To find which of 12 crystals that contain lead reaches a formation energy of -0.687 eV/atom within 0.100 eV/atom, we ran MACE-MPA-0 calculations in MACE, one candidate at a time.

The mean nearest-neighbour distance of each candidate was already known from earlier calculations and is listed below.

```
candidate          mean nearest-neighbour distance (Å)
NbAlPb2O6 (Amm2)                                2.0424
CdPbSe2 (I4/mcm)                                2.8674
Y2InPb5 (I4/mmm)                                3.4209
Zr2HfPb3O9 (Cmmm)                               2.2105
Mg2PbTe2Se (Imm2)                               2.7944
Sc2SnPbO6 (R3)                                  2.1228
Si16Ge2SnPb (Pm)                                2.3950
AgAuPb2 (Heusler)                               3.1733
ScNbPb2O6 (Pmm2)                                2.0645
ZrHf2Pb3O9 (Cmm2)                               2.1512
SnPb5Se2S4 (Cmmm)                               2.9929
SnPb3C4 (P3m1)                                  2.2621
```

Earlier results for crystals that contain lead showed that those with a larger mean nearest-neighbour distance mostly have a higher formation energy. This guided the choice of candidates.

1. For NbAlPb2O6, the first candidate, the result was -2.237 eV/atom.
2. Too low. The next candidate, Mg2PbTe2Se, had a larger mean nearest-neighbour distance of 2.7944 Å and came out at -0.732 eV/atom.

This crystal met -0.687 eV/atom, which ended the search after two runs.